Suppose we need the lattice parameter a of ZnHgSe2 (P3m1) to be 4.09 Å, within 0.01 Å. We find the pressure that achieves this by calculating with PBEsol in SIESTA at one setting after another. Runs were not possible at arbitrary settings. We could use 0, 1.5, 3 and 4.5 GPa and no others.

A first run at 0 GPa returns 4.16 Å.

The result so far is too high. Since pressure usually shortens the lattice parameters, the next setting should lie on the side that corrects this, so we ran 3 GPa, which gave 4.09 Å.

This result meets the target within the tolerance, so we stopped the search at this point.